Here we search for one setting. What strain along [110] under uniaxial stress brings the density of Sr2RuSnO6 (I4/m) to 6.116 g/cm³? We accept any result within 0.006 g/cm³. The runs use MACE 0.3.16 with MACE-MPA-0. We can only run the calculation at a fixed set of settings. These are 0, +1.5, +3 and +4.5 %.

We start at 0 %. The result is 6.159 g/cm³. We are too high at the moment. Recall that stretching a crystal usually lowers its density. This points us to +1.5 %, which gives 6.117 g/cm³. The result lies within the tolerance. The search is over after two runs.